### Search for the thickness of a film with (100) faces that gives NbWSi4 (C2/m) a target mean nearest-neighbour distance

At which thickness of a film with (100) faces does NbWSi4 (C2/m) have a mean nearest-neighbour distance of 2.584 Å? A deviation of up to 0.003 Å is accepted. The search uses PBE calculations run in VASP. Calculations can be performed at 4, 8, 12.1 and 16.1 Å and at no other setting.

Run 1: 4 Å. Result: 2.533 Å. Step one took the extreme setting. The value came out too low. This leaves settings on a single side. 12.1 Å is chosen next. The result is 2.583 Å. This lies within the tolerance. The search ends after two runs.